## Finding a crystal with a chosen ionisation energy among films with (110) faces

Which of 9 films with (110) faces has an ionisation energy of 4.972 eV, within 0.100 eV? We calculate the ionisation energy one candidate at a time with PBE in GPAW. For each candidate, the band gap has already been calculated, and these values are collected in the following table.

```
candidate      crystal structure                     film  band gap (eV)
Cd7Te2S5(110)                  –  15 Å, Te at the surface            0.7
SrCa2F6(110)                Immm                   13.0 Å            6.5
Pb2TeS(110)               P4/mmm                   12.6 Å            0.7
Li3As(110)                 Fm-3m                   19.5 Å            1.2
ZnS(110)             zinc blende                    7.7 Å            2.4
Li3Sb(110)                 Fm-3m                   18.5 Å            0.9
Mg3ZnO4(110)              P4/mmm                    4.3 Å            2.3
KNaCl2(110)                    –   9 Å, Na at the surface            4.0
CsKI2(110)                     –   11 Å, K at the surface            3.3
```

For films with (110) faces, earlier results indicate that the ionisation energy is mostly higher where the band gap is larger, and the search made use of this.

The first candidate is SrCa2F6(110), whose ionisation energy comes out as 7.852 eV.

To bring the result down, we choose a crystal with a smaller band gap, Mg3ZnO4(110) at 2.3 eV, which gives 4.933 eV.

This crystal therefore meets the target of 4.972 eV, which completes the search after two runs.